# Screening crystals that contain zinc for a target effective electron mass

Target: an effective electron mass of 0.227 mₑ within 0.009 mₑ, among 9 crystals that contain zinc. Each candidate is calculated in turn with TASK in GPAW. Prior structure relaxation: PBE.

Below are the minimum direct gaps of all candidates, as calculated earlier.

```
candidate,structure,minimum direct gap (eV)
CaZnAsI,Pmm2,2.93
ZnSiN2,R3m,1.63
ZnBeS2,I-42d,4.42
Zn2HgSeS2,P3m1,0.68
ZnHgSe2,P6_3mc,0.87
ZnSnO3,R3c,2.43
ZnPbTeSe,R3m,2.20
ZnBeO2,I-42d,4.03
ZnHgS2,P6_3mc,1.55
```

The search is guided by earlier results for crystals that contain zinc: where the minimum direct gap is larger, the effective electron mass is mostly larger as well.

The first candidate, ZnHgS2, gives 0.163 mₑ.

Since the target is undershot, the next candidate is ZnPbTeSe, whose minimum direct gap is larger at 2.20 eV, and it returns 0.546 mₑ.

Linear estimate: minimum direct gap of about 1.66 eV. Closest remaining candidate ZnSiN2 (1.63 eV) gives 0.263 mₑ.

After three runs, the search stops without a result. Its rule and the values found so far call for a minimum direct gap between 1.55 eV and 1.63 eV, and no candidate left to try lies in that range. The closest value, 0.263 mₑ, belongs to ZnSiN2.